The biaxial strain in the (010) plane required for MgGeN2 (P2_1/c) to have a density of 4.191 g/cm³, within a tolerance of 0.008 g/cm³, is found through a series of revTPSS calculations in VASP. Runs can be carried out at -2, -1, 0, +1 and +2 %, and at no other setting.

Starting at 0 %, the calculation returns 4.207 g/cm³.

The value obtained so far is too high. Since stretching a crystal usually lowers its density, the next run uses +1 %, which gives 4.169 g/cm³. No setting in the available range achieves the target of 4.191 g/cm³ within the tolerance. The results for 0 % and +1 %, which are neighbours, lie on either side of it. The nearer of the two is 0 %, at 4.207 g/cm³, and a straight line through both results crosses the target at approximately +0.4 %.